## Finding the thickness of a film with (11-20) faces that gives MgCdSeS (P3m1) a target mean nearest-neighbour distance

The mean nearest-neighbour distance of MgCdSeS (P3m1) depends on the thickness of a film with (11-20) faces, and PBE+D3(BJ) runs in SIESTA are used to find where it reaches 2.484 Å, within 0.001 Å. Only the settings 4.2, 8.3, 12.5 and 16.7 Å are supported for runs.

The search starts at 12.5 Å, where the result is 2.489 Å. The value is above the target, and the direction is not yet known. A second run is made at 4.2 Å, giving 2.466 Å. Between 4.2 Å and 12.5 Å the result crosses the target, so 8.3 Å is tried next and gives 2.484 Å. The result matches the target 2.484 Å within the tolerance, so no further runs are needed.